# Choosing the biaxial strain in the (0001) plane at which Ga2InBi3 (P3m1) attains a required volume per atom

At which biaxial strain in the (0001) plane does the volume per atom of Ga2InBi3 (P3m1) reach 36.0 Å³, to within 0.1 Å³? Calculations with PBE in GPAW are used to find out. Only the settings -1.6, -0.8, 0, +0.8 and +1.6 % are available for calculation.

Starting at 0 %, we obtain 35.5 Å³. The value so far is too low. Since stretching a crystal usually gives it more volume, the next setting to try is +1.6 %, which gives 36.3 Å³. The last two points, joined by a straight line, reach the target at about +1.00 %. The closest available setting, +0.8 %, gives 35.9 Å³. Since this is close enough to 36.0 Å³, the search ends at this point.